**Strain along [100] under uniaxial stress that gives BPO4 (I-4) the wanted minimum direct gap**

At which strain along [100] under uniaxial stress does the minimum direct gap of BPO4 (I-4) come to 7.41 eV? The answer is found by calculations with PBE in VASP 6.6.1. A deviation of up to 0.01 eV is accepted. Calculations are restricted to the settings -0.5, 0, +0.5 and +1 %.

The first run is at 0 %. It gives 7.38 eV. The target is higher than this result. A second point is needed to find the direction. At +1 %, the value is 7.32 eV. A straight line through the last two runs reaches the target at about −0.50 %. The nearest available setting is −0.5 %. The run at −0.5 % gives 7.41 eV. This meets the tolerance. The workflow ends the search.

The following table summarizes every run. Rows follow the order in which the runs were made.

| strain (%) | minimum direct gap (eV) |
|---|---|
| 0 | 7.38 |
| 1 | 7.32 |
| −0.5 | 7.41 |